# Effect of pressure on the volume per atom of LaTi2BiO6 (P4/mmm), with a target value in view

Using LAK in VASP, I look for the pressure at which LaTi2BiO6 (P4/mmm) reaches a volume per atom of 12.1 Å³, within 0.1 Å³. I can run calculations only at the following settings: 0, 4, 8 and 12 GPa.

Starting at 0 GPa, I get 12.8 Å³. My current result is too high, and pressure lowers the volume per atom. I therefore chose 8 GPa and obtained 12.3 Å³. Fitting a straight line to the last two runs, I expect the target near 11.2 GPa. The run at 12 GPa, the nearest option, gives 12.1 Å³. The value is close enough to 12.1 Å³, so I end the search after three runs.